We sought the biaxial strain in the (001) plane at which the Fermi velocity of In2CoNi (P4/mmm) reaches 4.73 ×10⁵ m/s, within 0.02 ×10⁵ m/s. The Fermi velocity was calculated with PBEsol in FLEUR. Only -2.4, -1.6, -0.8 and 0 % are available as settings for the runs.

The first run, at 0 %, gives 4.98 ×10⁵ m/s. The result of the first run was too high. That run used a setting at the end of the range, so only one side was left to search. With −1.6 %, the value was 4.56 ×10⁵ m/s.

From a straight line through the last two results, the target lies at about −0.95 %. At −0.8 %, the closest setting, the value is 4.73 ×10⁵ m/s. The result is close enough to 4.73 ×10⁵ m/s, so no further runs were needed.

We list the runs in the table below. They appear in the order in which they were made.

```
strain (%),mean Fermi velocity (×10⁵ m/s)
0,4.98
-1.6,4.56
-0.8,4.73
```